Finding a crystal with a target band gap among films that contain boron

Among 13 films that contain boron, we search for one with a band gap of 0.655 eV, within 0.100 eV, calculating each candidate in turn with PBEsol in Quantum ESPRESSO. Earlier work has calculated the mean nearest-neighbour distance for all candidates. The table lists them.

| candidate | crystal structure | film | mean nearest-neighbour distance (Å) |
|---|---|---|---|
| Al5B2N7(110) | – | 11 Å, B at the surface | 1.74 |
| Mg3BN3(110) | P4/mmm | 6.5 Å | 1.75 |
| AlGaB2N4(11-20) | P3m1 | 7.2 Å | 1.60 |
| CoRuMoB4(001) | – | 12 Å, Ru at the surface | 1.96 |
| FeCo2NiB2(110) | Fmm2 | 5.4 Å | 2.02 |
| ZrBeB(11-20) | P-6m2 | 8.5 Å | 2.08 |
| TaB(001) | – | 8 Å, Ta at the surface | 2.07 |
| B3P2N(110) | – | 10 Å, N at the surface | 1.77 |
| NiB(100) | Cmcm | 4.3 Å | 1.91 |
| AlMoB(001) | Cmcm | 7.7 Å | 2.14 |
| LiBO2(010) | P2_1/c | 10.9 Å | 1.49 |
| LaBO3(010) | Pnma | 7.6 Å | 1.57 |
| AlB2N3(100) | I-4m2 | 5.4 Å | 1.50 |

The search draws on a trend in earlier results for films that contain boron. Those with a larger mean nearest-neighbour distance mostly show a smaller band gap. We begin with FeCo2NiB2(110), which gives 0.000 eV. Too low. We turn to NiB(100), whose mean nearest-neighbour distance is smaller at 1.91 Å, and obtain 0.000 eV. The result falls short. The next candidate, B3P2N(110), has a smaller mean nearest-neighbour distance of 1.77 Å and yields 0.636 eV. That matches the target of 0.655 eV, and the search ends after three runs.